We look for the strain along [010] under uniaxial stress that gives GaInSbAs (Pmm2) a mean nearest-neighbour distance of 2.6302 Å, within 0.0007 Å. Each run is a PET-OMat-S calculation in UPET. Runs were possible at a fixed set of settings only. These were -1, 0, +1 and +2 %.

A first calculation at 0 % gives 2.6258 Å. It is known that stretching a crystal usually moves its atoms apart. With the value too low, the search turns to +2 %. The result there is 2.6353 Å. A linear estimate from the last two results points to about +0.9 %. We run the closest setting, +1 %, and get 2.6305 Å. The target is reached, and the search ends after three runs.

All of these runs are collected in the table below. They appear in the order they were made.

```json
[
  {"strain (%)": 0, "mean nearest-neighbour distance (Å)": 2.6258},
  {"strain (%)": 2, "mean nearest-neighbour distance (Å)": 2.6353},
  {"strain (%)": 1, "mean nearest-neighbour distance (Å)": 2.6305}
]
```